The question here is at which biaxial strain in the (0001) plane the density of SiC (wurtzite) reaches 3.175 g/cm³, within 0.006 g/cm³, and calculations with MACE-MPA-0+D3(BJ) in MACE 0.3.16 are used to answer it. Runs are possible at no settings other than -1, -0.5, 0, +0.5 and +1 %, so the question can be answered only to within the spacing of this set.

A first calculation at 0 % yields 3.200 g/cm³. It is known that stretching a crystal usually lowers its density. With the current value too high, this fixes the side on which the search must continue, and the run with +1 % returned 3.142 g/cm³.

The last two runs, joined by a straight line, suggest that the target is reached at about +0.43 %. We therefore take +0.5 %, the nearest setting, and obtain 3.171 g/cm³. The value is within the tolerance, so the search stops at this point.